## Screening crystals of space group Cm for a given maximum zone-centre phonon frequency without LO shift

The aim is to find which of 11 crystals of space group Cm has a maximum zone-centre phonon frequency without LO shift of 277.3 cm⁻¹, to within 20.0 cm⁻¹. The maximum zone-centre phonon frequency without LO shift is calculated for one candidate at a time with PET-OMat-S+D3(BJ) in UPET.

The candidates, with their previously known mean atomic masses, are these:

```
candidate,mean atomic mass (u)
ZrHfSeS3,74.14
Ga2Sb2Te3S3,86.19
ZrSiGeN4,35.42
GaIn3Se3S,85.39
GeSnBi4Te8,146.29
Ga2TeSe,86.50
ZnCd5SeS5,72.23
Bi6Te4Se3S2,137.69
GaIn2SbAs2,95.16
GaAsP2,51.65
Sc2AlIn2N5,41.66
```

Among crystals of space group Cm, a higher mean atomic mass has mostly gone with a lower maximum zone-centre phonon frequency without LO shift in earlier results. This trend is used to choose which candidate to try. The search starts with ZnCd5SeS5, which gives 301.7 cm⁻¹. The result lies above the target. The next choice, ZrHfSeS3, has a higher mean atomic mass of 74.14 u and gives 317.5 cm⁻¹. Contrary to expectation, ZrHfSeS3 takes the value further from the target, which shows that the mean atomic mass does not determine everything. The search goes on. Since the result is above the target, GaIn3Se3S is chosen next for its higher mean atomic mass of 85.39 u. Its result is 277.1 cm⁻¹. This is the crystal that was sought, and the search ends here.